# Finding a crystal with a set minimum direct gap among crystals that contain fluorine

We searched 9 crystals that contain fluorine for one with a minimum direct gap of 2.085 eV (within 0.200 eV). Candidates were calculated one after another with WC in GPAW 26.7.0. Structure relaxation had been done in advance, with PBEsol. For each candidate, the mean atomic mass was known beforehand:

| candidate | structure | mean atomic mass (u) |
|---|---|---|
| CsBrF6 | R-3 | 40.85 |
| CdPtF6 | R-3 | 52.68 |
| NaMgF3 | Cmcm | 20.86 |
| NbGaF8 | Cmmm | 31.46 |
| KF | rock salt | 29.05 |
| BeF2 | P3_121 | 15.67 |
| CaTiO2F2 | R3m | 26.32 |
| Sn2OF2 | P4_2/nmc | 58.28 |
| ScNbF8 | Amm2 | 28.98 |

For crystals that contain fluorine, earlier results indicated that the minimum direct gap is mostly smaller where the mean atomic mass is higher. The choice was guided by this.

A first calculation for KF gave 6.267 eV. Too high. The next candidate, Sn2OF2, had a higher mean atomic mass of 58.28 u and came out at 2.185 eV. This was the crystal we were looking for, so the search ended after two runs.